At which strain along [11-20] under uniaxial stress does the density of WSeS (P3m1) come to 8.777 g/cm³, within 0.009 g/cm³? Calculations with PBE+D3(BJ), carried out in VASP, are used to answer this. Only the settings -1.5, -0.75, 0, +0.75 and +1.5 % are available for the runs.

A first run is made at +0.75 %. It gives 8.733 g/cm³.

It is known that stretching a crystal usually lowers its density. As the value so far is too low, the next setting lies on the side this indicates, and the run at 0 % gives 8.779 g/cm³.

The target is thus met within the tolerance, and the search concludes after two runs.

If interpolated between the runs, the setting for exactly 8.777 g/cm³ is about +0.033 %.